Among 10 crystals of two elements, a crystal is sought whose minimum direct gap equals 5.75 eV, within 0.20 eV. Each candidate is calculated in turn with HSE06@PBE in GPAW. Structural relaxation preceded the calculations and was carried out with r2SCAN.

Known values of the mean atomic mass for all candidates appear in the table below.

| candidate | structure | mean atomic mass (u) |
|---|---|---|
| BN | wurtzite | 12.41 |
| CdP4 | P4_12_12 | 47.26 |
| SiGe | Cm | 50.36 |
| ZnF2 | Pbcn | 34.46 |
| IrAs2 | P2_1/c | 114.02 |
| BaO2 | I4/mmm | 56.44 |
| SiO2 | C222_1 | 20.03 |
| WO3 | P6/mmm | 57.96 |
| HgP4 | P2_1/c | 64.90 |
| MgS | P6_3mc | 28.18 |

Guided by earlier results for crystals of two elements, in which a higher mean atomic mass mostly came with a smaller minimum direct gap, the search picks its candidates accordingly.

As a starting point, SiGe is calculated, giving a minimum direct gap of 1.59 eV.

Because the last result is too low, BN is chosen next for its lower mean atomic mass, 12.41 u. It yields 9.98 eV.

According to a linear estimate from the last two results, the target corresponds to a mean atomic mass of about 31.54 u. The nearest remaining candidate is ZnF2, at 34.46 u, which yields 6.19 eV.

This is too high, so a crystal with a higher mean atomic mass comes next: CdP4, whose mean atomic mass is 47.26 u. It gives 1.73 eV.

The search ended without a match. Based on the results gathered and the rule that guided the search, the wanted crystal was expected to have a mean atomic mass between 34.46 u and 47.26 u, yet none of the untried candidates fell within that range. The closest result was that of ZnF2, at 6.19 eV.